### Films that contain ruthenium: selection by surface energy

Among 9 films that contain ruthenium, a crystal is sought whose surface energy equals 1.374 J/m², within 0.070 J/m². Each candidate is calculated in turn with PBE in the unnamed plane-wave code.

Values of the mean nearest-neighbour distance, taken from earlier calculations, are shown for every candidate in the table.

```
candidate          crystal structure    film  mean nearest-neighbour distance (Å)
LuRuB4(010)                     Pbam  11.4 Å                                 1.95
NiRu2Si6(100)                   Immm   5.8 Å                                 2.36
NiRu3(110)                    Cmc2_1   4.5 Å                                 2.46
IrRu2(001)                      C2/m  18.7 Å                                 2.63
TiNbAl2Ru4(10-10)               R-3m   5.0 Å                                 2.50
Zr3VRu3Si2(10-10)              P-62m  22.9 Å                                 2.60
Al2CoRu(110)                 Heusler   6.2 Å                                 2.51
TiRuO4(100)                  P-42_1m   4.7 Å                                 1.84
NiRu5(100)                    Pmn2_1   6.8 Å                                 2.52
```

Guided by earlier results for films that contain ruthenium, in which a larger mean nearest-neighbour distance mostly came with a higher surface energy, the search picks its candidates accordingly.

1. For the first candidate, NiRu3(110), the surface energy comes out as 2.952 J/m².
2. Since the result exceeds the target, the next candidate is LuRuB4(010), with a smaller mean nearest-neighbour distance of 1.95 Å. Its result is 2.900 J/m².
3. The value is above the target. Moving to a smaller mean nearest-neighbour distance, the search turns to TiRuO4(100) (1.84 Å), which gives 1.096 J/m².

The search ended without a match. Based on the results gathered and the rule that guided the search, the wanted crystal was expected to have a mean nearest-neighbour distance between 1.84 Å and 1.95 Å, yet none of the untried candidates fell within that range. The closest result was that of TiRuO4(100), at 1.096 J/m².